At which thickness of a hydrogen-capped film with (110) faces does the electron affinity of SiGe (zinc blende) come to 3.69 eV, within 0.02 eV? We answer this with calculations using LDA in GPAW. The geometries were not relaxed in this step, but earlier with PBE. The settings available for the runs were 4, 7.9, 11.9 and 15.8 Å, and no others.

Our first run is at 7.9 Å, and it comes out at 3.54 eV. The value is below the target. With only one run we cannot tell which direction helps, so we try 15.8 Å as well, which gives 3.74 eV. The target lies between the results at 7.9 Å and 15.8 Å, so we try 11.9 Å, which lies between them. It gives 3.68 eV. Since the result now agrees with the target within the tolerance, no further runs are needed.